The task is to find the biaxial strain in the (10-10) plane at which Si5Ge2SnC4 (P3m1) has a mean nearest-neighbour distance of 2.0157 Å, to within 0.0005 Å. I use GFN1-xTB in tblite for the runs. The workflow only runs at a fixed set of settings, so I can choose among 0, +0.5, +1 and +1.5 % and no other values.

The run at 0 % comes first and gives 2.0083 Å.

The value so far is too low. Since stretching a crystal usually moves its atoms apart, I moved to +0.5 %, which gave 2.0121 Å.

A straight line through the last two runs reaches the target at about +0.97 %. The nearest available setting is +1 %, which gives 2.0157 Å.

So the answer is +1 %, with 2.0157 Å, found in three runs.